The search covers 12 crystals that contain tellurium and looks for a maximum zone-centre phonon frequency without LO shift of 254.16 cm⁻¹, allowing 10.00 cm⁻¹. Candidates are calculated singly with rVV10, using the unnamed plane-wave code.

The table below lists the mean nearest-neighbour distance of each candidate, as known from earlier calculations.

```
candidate    structure  mean nearest-neighbour distance (Å)
Bi5PTe3Se3        P3m1                                3.020
Ga3BiTe2Se4         Cm                                2.570
WTe2          P6_3/mmc                                2.768
BiSbTeSe2          R3m                                2.966
Te2H16C11          P-1                                1.211
GaTe              C2/m                                2.598
BiTeI             P3m1                                3.172
YGe2SbTe5         P3m1                                3.016
Sc2GeSb2Te7       P3m1                                2.969
W4TeS7            P3m1                                2.471
BiSb3Te2Se4         Cm                                2.959
ZnSnTe2          P-6m2                                2.794
```

In earlier results for crystals that contain tellurium, crystals whose mean nearest-neighbour distance is larger mostly have a maximum zone-centre phonon frequency without LO shift that is lower, which serves as a guide for the selection.

Beginning with Sc2GeSb2Te7, the workflow obtains a maximum zone-centre phonon frequency without LO shift of 227.83 cm⁻¹. This is too low, so the next candidate should have a smaller mean nearest-neighbour distance. The choice is BiSbTeSe2, whose mean nearest-neighbour distance is 2.966 Å, and it gives 168.58 cm⁻¹. Contrary to the rule of thumb, BiSbTeSe2 lands further from the target, so the mean nearest-neighbour distance cannot be the only factor. The search goes on. With the last result too low, BiSb3Te2Se4 is chosen next for its smaller mean nearest-neighbour distance of 2.959 Å. Its calculation gives 171.32 cm⁻¹. The result falls short of the target, so the search moves to ZnSnTe2, whose mean nearest-neighbour distance of 2.794 Å is smaller. It gives 204.97 cm⁻¹. A straight line through the last two results puts the target at a mean nearest-neighbour distance of about 2.553 Å. Of the remaining candidates, Ga3BiTe2Se4 comes closest with 2.570 Å, and it gives 258.41 cm⁻¹. The result matches the target of 254.16 cm⁻¹ within the tolerance, so the search stops with this crystal.